### Picking a crystal by its electron affinity from sheets that contain sulfur

Our task is to find, among 9 sheets that contain sulfur, a crystal whose electron affinity is 3.93 eV, within 0.07 eV. We use LDA in SIESTA and calculate one candidate after another. Keep in mind that the structures were first relaxed with PBE+D3(BJ), and only then were the values calculated with another method. From earlier calculations we already know the band gap of each candidate. Here they are:

<table>
<tr><th>candidate</th><th>form</th><th>band gap (eV)</th></tr>
<tr><td>NbSeSBr2</td><td>2 layers</td><td>1.313</td></tr>
<tr><td>Hf2TiSnS8</td><td>single layer</td><td>0.494</td></tr>
<tr><td>ZrTi2SnS8</td><td>single layer</td><td>0.236</td></tr>
<tr><td>WMoS4</td><td>single layer</td><td>1.827</td></tr>
<tr><td>Ga8Se7S</td><td>single layer</td><td>2.009</td></tr>
<tr><td>MoS2</td><td>4 layers</td><td>0.855</td></tr>
<tr><td>NbS2Cl2</td><td>single layer</td><td>1.566</td></tr>
<tr><td>In4Se3S</td><td>single layer</td><td>1.651</td></tr>
<tr><td>Al2SeS</td><td>turned 180°, Se over S</td><td>1.686</td></tr>
</table>

To choose well, we use what earlier results show for sheets that contain sulfur, namely that a larger band gap mostly comes with a smaller electron affinity. Our first candidate, MoS2, gives 4.64 eV. The value is above the target. We move to a larger band gap and pick NbSeSBr2, with 1.313 eV, which gives 3.92 eV. The result for NbSeSBr2 is 3.92 eV, which meets the target. We can stop here, after two runs.